Using HSE06+D3(BJ) in the unnamed plane-wave code, we searched for the strain along [1-100] under uniaxial stress giving a minimum direct gap of 3.033 eV for ScInN2 (R-3m), to within 0.020 eV. All structures had first been relaxed with PBE. Runs were possible only at 0, +1.5, +3 and +4.5 %.

A first run at 0 % gave 3.447 eV. With the first run at one end of the range and its value too high, the remaining settings all lay on one side. We ran +1.5 % next and obtained 3.321 eV. A straight line through the last two runs reached the target at about +4.9 %. The nearest available setting was +4.5 %, which gave 3.039 eV. This met the target of 3.033 eV within the tolerance after three runs in total.